**The mean nearest-neighbour distance across crystals that contain titanium: looking for a given value**

There are 12 crystals that contain titanium to choose from. The target is a mean nearest-neighbour distance of 2.63 Å, with a tolerance of 0.03 Å. The candidates are calculated one after another with PET-OMat-S in UPET 0.3.1. The table below shows the known mean atomic mass of each candidate.

```
candidate     structure  mean atomic mass (u)
Y2ZrHf2Ti3         Fmm2                    96
TiWCN                P3                    64
TiVSi2             Cmmm                    39
ZrTi4V2N7           R3m                    34
La2ScTiO6            Pm                    47
ZrTi2VSi6Ge2         C2                    46
TiGa3In2Sb6        Pmm2                   101
HfTiN2               C2                    64
TiAl4Ni15        P4/mmm                    52
TiNbGe2            Cmmm                    72
TiSi3SnC3          P3m1                    36
TiCrO4           Pmn2_1                    27
```

Earlier results for crystals that contain titanium show a trend. Those with a higher mean atomic mass mostly have a larger mean nearest-neighbour distance. We use this to guide the choice.

1. For the first run, I chose TiGa3In2Sb6. Its calculated mean nearest-neighbour distance is 2.73 Å.
2. This result is too high. So the next candidate should have a lower mean atomic mass. I chose Y2ZrHf2Ti3, with a mean atomic mass of 96 u. It gives 2.99 Å.
3. With Y2ZrHf2Ti3, the search moved in the wrong direction. This goes against the rule of thumb. Other things besides the mean atomic mass must matter. The next step follows. Since the value is too high, the search moves to a lower mean atomic mass. The next candidate is TiNbGe2, with 72 u. It gives 2.63 Å.

The result lies within the tolerance. This crystal is the answer, found after three runs.